Biaxial strain in the (100) plane as a route to a target band gap in Na2BrF (Pmmn)

Task: find the biaxial strain in the (100) plane that gives Na2BrF (Pmmn) a band gap of 6.967 eV, within 0.010 eV. The answer comes from GLLB-SC calculations done in GPAW 26.7.0. The crystal structures were relaxed beforehand with PBE. The available settings are -2.4, -1.6, -0.8 and 0 %, and no others can be run.

A first run at 0 % gives 6.872 eV.

An end setting was tried first, and the value it gave lies below the target. The remaining candidates are therefore all on one side. -0.8 % is next and yields 6.969 eV.

That lies within the tolerance around the target of 6.967 eV. The search stops here.

Interpolated between the runs, 6.967 eV itself lies at about -0.784 %.